Using strain along [100] under uniaxial stress to adjust the volume per atom of WMoO6 (P2_1)

Our task is to find the strain along [100] under uniaxial stress that brings the volume per atom of WMoO6 (P2_1) to 13.776 Å³, within 0.005 Å³. Each trial is a calculation with PBEsol, run in VASP 6.6.1. The available settings are limited to 0, +1, +2 and +3 %. Other settings cannot be computed.

We start at +1 %. The result is 13.791 Å³.

Here the result is too high. Since stretching a crystal usually gives it more volume, we can tell where to look rather than guess. The next run uses 0 %, and it yields 13.764 Å³.

The settings 0 % and +1 % are neighbours, and the target of 13.776 Å³ lies between their results. Neither result is within the tolerance, though. The closest is 0 %, with 13.764 Å³. A straight line between the two results reaches the target at about +0.4 %.